## The mean nearest-neighbour distance of crystals of space group Amm2: looking for a match

Among 9 crystals of space group Amm2, we are looking for one whose mean nearest-neighbour distance is 2.121 Å, to within 0.050 Å. Each candidate is calculated in turn with rev-vdW-DF2 in VASP.

The table below lists the mean atomic mass of each candidate, which is already known.

| candidate | mean atomic mass (u) |
|---|---|
| AlB2As3N6 | 29.78 |
| InB7N8 | 18.91 |
| WMoO6 | 46.97 |
| SnPbSe2 | 120.96 |
| WMoS6 | 59.02 |
| Co2BrCl5 | 46.88 |
| WMoSe6 | 94.20 |
| Sr2Zr2Te3Se3 | 97.74 |
| Tl2ICl | 142.78 |

Earlier results show that, for crystals of space group Amm2, the mean nearest-neighbour distance is mostly larger where the mean atomic mass is higher. This is the rule we use to pick candidates. First up is WMoSe6. Its mean nearest-neighbour distance is 2.402 Å. The value lies above the target, so we turn to WMoS6, whose mean atomic mass of 59.02 u is lower. It comes out at 2.258 Å. From a straight line through the previous two results, the target should sit at a mean atomic mass near 25.55 u. The best match left is AlB2As3N6, whose mean atomic mass is 29.78 u, and it gives 1.658 Å. A linear estimate from the last two results suggests a mean atomic mass of roughly 52.34 u. WMoO6, with 46.97 u, is the nearest candidate left, and its result is 1.812 Å. So the search ends without a match. Going by the results so far and the rule that guided the search, the crystal we want should have a mean atomic mass between 46.97 u and 59.02 u, but none of the untried candidates falls in that range. The closest result was that of WMoS6, at 2.258 Å.